At what pressure does the mean nearest-neighbour distance of BaTiO3 (cubic perovskite) come to 2.1627 Å, within 0.0010 Å? Calculations with PET-MAD-S 1.6 in UPET answer this. The available settings are limited to 0, 2, 4 and 6 GPa.

The first calculation is done at 2 GPa. It comes out at 2.1539 Å. Our current value is too low, and pressure usually brings the atoms closer together. The search therefore moves to 0 GPa, which gives 2.1622 Å. This is close enough to the target, and no further runs are needed.